Among 10 crystals that contain antimony, one with an effective hole mass of 2.7 mₑ, to within 0.1 mₑ, is sought. Each candidate is calculated in turn with PBEsol in the unnamed code.

Earlier calculations provide the band gap of all candidates. They are listed here.

| candidate | structure | band gap (eV) |
|---|---|---|
| CrSbO3 | R3c | 1.424 |
| Ca4In4Sb3As | R3m | 0.334 |
| Ta2NbSbO10 | Pmm2 | 0.916 |
| Al6Sb5P | Pmm2 | 0.583 |
| Mg2Sb3AsO12 | Cmm2 | 1.046 |
| Al2GaInSbP3 | P1 | 0.657 |
| SrBiSbO6 | P312 | 1.761 |
| Al3GaSbAs2P | Cm | 0.774 |
| Sr6Li2SbAsO12 | R-3 | 3.167 |
| MgZnSi2Sb2As2 | C2 | 0.378 |

For crystals that contain antimony, earlier results link the band gap to the effective hole mass: where the band gap is larger, the effective hole mass is mostly larger. The choice of candidates follows this. SrBiSbO6 comes first and gives an effective hole mass of 3.8 mₑ. The target lies below this value, so Mg2Sb3AsO12, at a smaller band gap of 1.046 eV, is calculated next: 1.7 mₑ. A straight line through the last two points suggests a band gap of about 1.386 eV, so CrSbO3, with 1.424 eV, is next. It gives 2.7 mₑ. The search ends with this crystal, which meets the target of 2.7 mₑ after three runs.